**Finding the biaxial strain in the (0001) plane that gives W2C (P-31m) a chosen mean nearest-neighbour distance**

For W2C (P-31m), we search for the biaxial strain in the (0001) plane that brings the mean nearest-neighbour distance to 2.0912 Å, allowing a deviation of 0.0008 Å. All runs use r2SCAN in VASP. Only the following settings are available for runs: -2.25, -1.5, -0.75 and 0 %.

At −0.75 %, the starting point, the result is 2.0967 Å. Our current result is too high. We know that stretching a crystal usually moves its atoms apart, and this tells us to move to −1.5 %. There the value is 2.0908 Å.

We have reached the target of 2.0912 Å within the tolerance, which ends the search. If we interpolate between the runs, we find that 2.0912 Å itself would be reached near −1.449 %.